Selecting among crystals of four elements by band gap

Among 10 crystals of four elements, the search looks for one with a band gap of 1.7 eV, within 0.1 eV. Each candidate is calculated separately with PBEsol in Quantum ESPRESSO.

The table below collects the formation energy of all candidates, as obtained in earlier calculations.

```
candidate,structure,formation energy (eV/atom)
Li2PbAsP,P4mm,-0.09
CaTi2GeO6,Fm-3m,-2.65
InGaZnO4,Imma,-1.70
GaInBP3,Imm2,-0.08
AlIn2SbAs2,Imm2,-0.18
HfSnPb2O6,P4mm,-2.02
Ba2CuIO2,R-3m,-2.02
SnGeSiC,Pmn2_1,0.18
Li2FeCoO4,I-4m2,-1.53
CaZrCo4Si4,C2/m,-0.75
```

The choice of candidate follows a trend from earlier results for crystals of four elements: where the formation energy is higher, the band gap is mostly smaller. First calculated is CaZrCo4Si4. Its band gap comes out as 0.0 eV. With the value too low, CaTi2GeO6 follows, with a lower formation energy of -2.65 eV/atom. It yields 2.0 eV. The result is too high, so the next candidate has a higher formation energy: HfSnPb2O6, with -2.02 eV/atom. It gives 2.4 eV. The result for HfSnPb2O6 moved away from the target, against the rule of thumb, so formation energy is not all that counts. The search continues. To lower the result, the search moves to a higher formation energy, choosing Li2FeCoO4 (-1.53 eV/atom). Its result is 0.0 eV. Too low. The next candidate, InGaZnO4, has a lower formation energy of -1.70 eV/atom and gives 1.6 eV. That is within the tolerance, which ends the search with this crystal.